Finding the biaxial strain in the (111) plane that sets the minimum direct gap of CsH (CsCl type)

At what biaxial strain in the (111) plane does the minimum direct gap of CsH (CsCl type) reach 2.508 eV, to within 0.004 eV? We answer this with calculations using WC in FLEUR. All geometries were taken from earlier relaxations with PBEsol. The settings at which a run can be made are 0, +1, +2 and +3 %, and none besides.

The opening run is made at 0 %, and it returns 2.568 eV. The opening run, at an extreme setting, gave too high a value. That leaves settings on a single side. Next is +2 %, with a result of 2.510 eV. This is within the tolerance, so the search stops here.